We want the minimum direct gap of Sb2SeSI2 (single layer) to come to 1.805 eV, within 0.002 eV, by changing the biaxial strain in its plane. Calculations with PBE+D3(BJ) in ABINIT show when it does. Keep in mind that runs can be done at -3, -1.5, 0, +1.5 and +3 % and nowhere in between.

The search begins at +1.5 %, which gives 1.697 eV. We are too low, and a single run says nothing about the direction. So we also run at 0 %, which gives 1.757 eV.

From the last two runs, a linear estimate puts the target at about -1.2 %. At -1.5 %, the nearest available setting, the result is 1.798 eV. The result moved toward the target but did not reach it. Going further, to -3 %, gives 1.804 eV. That is close enough to 1.805 eV, so we stop.